Search over pressure for a prescribed density in HfSn3O8 (Cmmm)

Target: a density of 8.29 g/cm³ (tolerance 0.01 g/cm³) for HfSn3O8 (Cmmm), adjusted through the pressure. Method: CHGNet 0.3.0, the chgnet package. Calculations are available only at 0, 1.5, 3 and 4.5 GPa.

A first run was made at 0 GPa. It gives 8.17 g/cm³.

It is known that pressure raises the density. As the value so far is too low, the next run used 1.5 GPa and yielded 8.23 g/cm³.

Drawing a straight line through the last two points places the target at about 3.0 GPa. The run at 3 GPa, the nearest available setting, gives 8.29 g/cm³.

The result agrees with the target of 8.29 g/cm³ within the tolerance, so no further runs were made.

The following table lists all runs in chronological order.

| pressure (GPa) | density (g/cm³) |
|---|---|
| 0 | 8.17 |
| 1.5 | 8.23 |
| 3 | 8.29 |